### Search over share of Cu replaced by Pt for the lattice parameter c of LaCu5 (P6/mmm)

This search looks for the share of Cu replaced by Pt at which the lattice parameter c of LaCu5 (P6/mmm) comes to 4.366 Å, to within 0.003 Å. PBEsol calculations, run in VASP 6.6.1. Only 0, 40, 60, 80 and 100 % are open for calculation.

The starting run, at 60 %, yields 4.304 Å. Below target. One run does not show which way to go, so 40 % is tried next: 4.219 Å. The last two runs put the target at about 75 % on a straight line. The closest setting, 80 %, gives 4.361 Å. Continuing past the last setting, 100 % gives 4.375 Å. The search ends without a match. The target of 4.366 Å falls between the results for 80 % and 100 %, two neighbouring settings, and both miss the tolerance. 80 % comes closest, with 4.361 Å. Linear interpolation puts the target near 87 %.